### The shear modulus of crystals of space group C2/m: a search for a given value

Calculations with rev-vdW-DF2 in VASP 6.6.1 are performed on one candidate at a time to find which of 8 crystals of space group C2/m has a shear modulus of 13.0 GPa, within 0.3 GPa. Values of the formation energy are available from earlier calculations for all candidates and are collected in the table below.

| candidate | formation energy (eV/atom) |
|---|---|
| Sb2Te5 | 0.03 |
| Sb2TeSe2 | -0.23 |
| Sb2TeSe4 | -0.10 |
| Sn2H2Se | 0.01 |
| Sb2Se5 | -0.08 |
| GaInS2 | -0.65 |
| Sb2Te2Se3 | -0.05 |
| AgAuS2 | -0.13 |

The choice of candidates was guided by earlier results for crystals of space group C2/m, according to which those with a higher formation energy mostly show a lower shear modulus.

The first crystal examined is Sb2TeSe2, and its shear modulus is 21.9 GPa.

The result lies above the target. Accordingly, Sb2Te5, whose formation energy of 0.03 eV/atom is higher, is calculated next and gives 9.1 GPa.

From a straight line through the last two points, the target is expected near a formation energy of -0.05 eV/atom. Among those remaining, Sb2Te2Se3 (-0.05 eV/atom) is nearest, and its calculation gives 10.3 GPa.

The result lies below the target. Accordingly, AgAuS2, whose formation energy of -0.13 eV/atom is lower, is calculated next and gives 13.0 GPa.

This crystal is therefore the one that was sought, and the search was concluded after four runs.